The question is at which share of In replaced by Mn the lattice parameter a of InN (wurtzite) reaches 3.5343 Å, within 0.0009 Å. We answer it with HSE06 calculations in the unnamed code. In this protocol, the allowed settings are fixed to 0, 4.17, 6.25 and 12.5 %. Intermediate settings cannot be run.

The first run, at 0 %, gives 3.5365 Å. The first run used a setting at one end of the available range, and its result came out too high. Only settings on one side are left to try, so the next run uses 4.17 %. It gives 3.5342 Å. That is close enough to the target, and no further run is needed.